Goal: find, among 10 crystals of two elements, a crystal whose effective hole mass is within 0.1 mₑ of 2.5 mₑ. The effective hole mass of each candidate is calculated separately with HSE06 in VASP.

Values of band gap from earlier calculations are available for all candidates and are shown in the following table.

| candidate | band gap (eV) |
|---|---|
| GeSe2 (P3_121) | 2.16 |
| ZrO2 (Pca2_1) | 5.54 |
| InP (zinc blende) | 1.40 |
| BeSe (NiAs type) | 1.08 |
| SiC (P6_3mc) | 3.17 |
| Mg2C3 (Pnnm) | 2.45 |
| SiO2 (P4_12_12) | 7.42 |
| SnO2 (Pa-3) | 2.65 |
| SiO2 (I-42d) | 7.59 |
| Li2Se (Pn-3m) | 3.50 |

Earlier results for crystals of two elements show that those with a larger band gap mostly have a larger effective hole mass. This guides the choice of candidates.

The search begins with GeSe2, which gives 0.8 mₑ. That is too low, so a crystal with a larger band gap comes next: SiO2 (P4_12_12), with a band gap of 7.42 eV. It gives 1.7 mₑ. Below target, so the search moves to SiO2 (I-42d), with a larger band gap (7.59 eV), and obtains 2.5 mₑ. This crystal meets the target of 2.5 mₑ, and the search stops here.